Among 16 crystals that contain nitrogen, we look for one with a Debye temperature of 424.8 K, within 10.0 K. The Debye temperature is calculated with PET-OMAD-S in UPET 0.3.1 for one candidate after another. For every candidate the mean atomic mass is known beforehand, and we list it below.

| candidate | structure | mean atomic mass (u) |
|---|---|---|
| Hf4CN2 | Cmme | 107.71 |
| TaNbCN | R-3m | 74.97 |
| Nb2SiN | P4/mmm | 56.98 |
| Sc2AlGaB2N6 | Cm | 24.36 |
| YSc2N3 | P2/m | 36.81 |
| Hf3VC2N2 | R3m | 79.81 |
| Al2In3AsPN3 | Pm | 54.63 |
| AlIn5N6 | P3m1 | 57.09 |
| ZrHf3N4 | Pm-3m | 85.34 |
| Ti6CN5 | C2/m | 30.77 |
| Y2ScGaN4 | R-3m | 43.56 |
| Hf4CN3 | C2/c | 96.00 |
| Sc4AlInN6 | C2/m | 33.81 |
| ZrNbN2 | Pmm2 | 53.04 |
| ScIn3N4 | Pm-3m | 55.68 |
| Zr2HfN3 | Cm | 67.16 |

A useful guide comes from earlier results for crystals that contain nitrogen. Those with a higher mean atomic mass mostly have a lower Debye temperature, so we pick candidates with this in mind.

Starting with Zr2HfN3, we obtain 568.0 K.

Since we are above the target, we choose a crystal with a higher mean atomic mass. Hf4CN3, at 96.00 u, gives 504.6 K.

Too high, then, and so the next candidate should have a higher mean atomic mass. We take Hf4CN2 (107.71 u) and find 424.4 K.

The search is finished, since this crystal comes close enough to 424.8 K. It took three runs.